**Tuning the minimum direct gap of KMgF3 (cubic perovskite) by biaxial strain in the (001) plane**

KMgF3 (cubic perovskite): which biaxial strain in the (001) plane gives a minimum direct gap of 7.326 eV, to within 0.020 eV? Calculations with WC in PySCF 2.15.1 should answer this. The crystal structures used here come from relaxations done with PBEsol. Possible settings for the runs: 0, +1, +2 and +3 % only.

Began at 0 % and got 7.447 eV. An end setting was used first and its value is too high. Only one side is left to search, and +2 % comes next, with 7.229 eV.

A straight line through the last two runs reaches the target at about +1.1 %. Nearest available setting is +1 %, which gives 7.339 eV. That meets the target of 7.326 eV within tolerance. No further runs needed.